The runs below seek the biaxial strain in the (0001) plane at which In2TeC (R3m) has a density of 5.99 g/cm³, within 0.02 g/cm³. All of them were carried out with PBEsol in SIESTA 5.4.2. Runs can be carried out at -2, -1, 0, +1 and +2 % and at no other settings.

The initial run is made at +1 % and gives 6.07 g/cm³. The result up to here was too high. Given that stretching a crystal usually lowers its density, the appropriate next setting was +2 %, and it gave 5.98 g/cm³.

The result falls within the tolerance around the target 5.99 g/cm³, which ended the search after two runs. An interpolation between the runs places the setting for exactly 5.99 g/cm³ at about +1.89 %.